Target: a Fermi velocity of 10.7 ×10⁵ m/s, within 0.3 ×10⁵ m/s, among 11 crystals of the Cu3Au type. Each candidate is calculated separately with LDA in SIESTA.

Earlier calculations give the following values of the mean nearest-neighbour distance for the candidates.

<table>
<tr><th>candidate</th><th>mean nearest-neighbour distance (Å)</th></tr>
<tr><td>Ni3Sn</td><td>2.58</td></tr>
<tr><td>MgAu3</td><td>2.87</td></tr>
<tr><td>NiMo3</td><td>2.69</td></tr>
<tr><td>Al3Au</td><td>2.81</td></tr>
<tr><td>FePt3</td><td>2.71</td></tr>
<tr><td>NiPd3</td><td>2.66</td></tr>
<tr><td>ZrRh3</td><td>2.75</td></tr>
<tr><td>PdIr3</td><td>2.70</td></tr>
<tr><td>HgPt3</td><td>2.81</td></tr>
<tr><td>CrIr3</td><td>2.65</td></tr>
<tr><td>Au3Pt</td><td>2.84</td></tr>
</table>

Among crystals of the Cu3Au type, a larger mean nearest-neighbour distance mostly goes with a higher Fermi velocity, according to earlier results. The choice of the next candidate follows this trend. Au3Pt is taken first. Result: 6.8 ×10⁵ m/s. The result is too low. MgAu3, with a larger mean nearest-neighbour distance of 2.87 Å, follows and gives 10.9 ×10⁵ m/s. This crystal satisfies the tolerance for the target value 10.7 ×10⁵ m/s, which ends the search after two runs.